We screen 13 crystals of space group I-4m2 for a maximum zone-centre phonon frequency without LO shift of 872.84 cm⁻¹, with a tolerance of 20.00 cm⁻¹. Each calculation uses PET-OMat-S in UPET and treats a single candidate.

We list the candidates together with their known mean atomic masses.

```
candidate   mean atomic mass (u)
Ga3Sb2P5                    60.8
Mg2HgTe3                   105.3
Be4CdSe3S2                  44.9
Al3SbP2                     44.1
Al2Ga2InP5                  46.3
Si6PbC7                     32.8
Ga2InSbN2                   67.3
AlGa2Sb3                    88.6
Ti2NiSi                     45.6
Si2PbC3                     49.9
SnBi2Se4                   121.8
NiPtGe                     108.8
HfVO4                       48.9
```

Previous results on crystals of space group I-4m2 indicate that the maximum zone-centre phonon frequency without LO shift is mostly lower where the mean atomic mass is higher. The search relies on this trend.

Our first candidate, Mg2HgTe3, yields 265.86 cm⁻¹. Since the value is below the target, we try Si6PbC7, with a lower mean atomic mass of 32.8 u. This gives 869.06 cm⁻¹. With this result inside the tolerance, the search identifies this crystal and stops.